The question is which of 11 crystals of space group P4/mmm has a formation energy of -1.905 eV/atom, to within 0.100 eV/atom. The formation energy is calculated for one candidate at a time with SIESTA at the PBE level. Previous calculations provide the mean nearest-neighbour distance for all of the candidates. These values are given below.

```
candidate  mean nearest-neighbour distance (Å)
TaAl3                                    2.803
TiGe2SnO6                                2.111
AuBi3                                    2.924
ZrGeN2                                   2.303
Al2RhMo                                  2.665
ZrTiPb2O6                                2.176
BaTi2SnO6                                2.149
K2BrCl                                   3.382
HfTiN2                                   2.208
WMoO6                                    1.917
Sr2ScVO6                                 2.098
```

The choice is guided by earlier results for crystals of space group P4/mmm, in which the formation energy is mostly higher where the mean nearest-neighbour distance is larger. The calculation for ZrTiPb2O6, the first candidate, yields -2.409 eV/atom. As the result falls short of the target, the next candidate should have a larger mean nearest-neighbour distance. ZrGeN2, with 2.303 Å, yields -0.694 eV/atom. The two most recent results, taken as lying on a straight line, indicate a mean nearest-neighbour distance of approximately 2.213 Å. HfTiN2, with 2.208 Å, is closest to this and yields -1.934 eV/atom. As the value lies within the tolerance of the target, this crystal is the one sought, found after three runs.